# Looking through crystals of two elements for a suitable minimum direct gap

This part looks for a crystal among 10 crystals of two elements whose minimum direct gap is 4.82 eV, with a tolerance of 0.20 eV. Candidates are calculated one after the other with HISS, using the unnamed plane-wave code. For the relaxation of the crystal structures, r2SCAN was used, a different method from the one behind these values.

The table below lists the known mean atomic mass for each of the candidates.

```json
[
  {"candidate": "BeO", "structure": "P4_2/mnm", "mean atomic mass (u)": 12.5},
  {"candidate": "AlP", "structure": "P4_2/mnm", "mean atomic mass (u)": 29.0},
  {"candidate": "InTe", "structure": "I4/mcm", "mean atomic mass (u)": 121.2},
  {"candidate": "V2O5", "structure": "Pmmn", "mean atomic mass (u)": 26.0},
  {"candidate": "Si7Ge5", "structure": "P3m1", "mean atomic mass (u)": 46.6},
  {"candidate": "La2O3", "structure": "R-3", "mean atomic mass (u)": 65.2},
  {"candidate": "MgSe", "structure": "P4_2/mnm", "mean atomic mass (u)": 51.6},
  {"candidate": "SnO2", "structure": "Pbca", "mean atomic mass (u)": 50.2},
  {"candidate": "ZnP2", "structure": "Pna2_1", "mean atomic mass (u)": 42.4},
  {"candidate": "GaSb", "structure": "R-3m", "mean atomic mass (u)": 95.7}
]
```

Earlier results for crystals of two elements show that those with a higher mean atomic mass mostly have a lower value of the minimum direct gap. This was used to guide the choice of candidates.

The first calculation is for ZnP2 and gives 2.88 eV. This is too low, so the next candidate has a lower mean atomic mass: V2O5, with 26.0 u. It gives 4.51 eV. Since the result is below the target, a crystal with a lower mean atomic mass is chosen next. This is BeO, whose mean atomic mass is 12.5 u, and it gives 10.36 eV. Taking the results so far together with the rule that guided the search, the crystal we were looking for should have a mean atomic mass between 12.5 u and 26.0 u. None of the remaining candidates falls in that range, so the search ends here without a match. The closest result was that of V2O5, at 4.51 eV.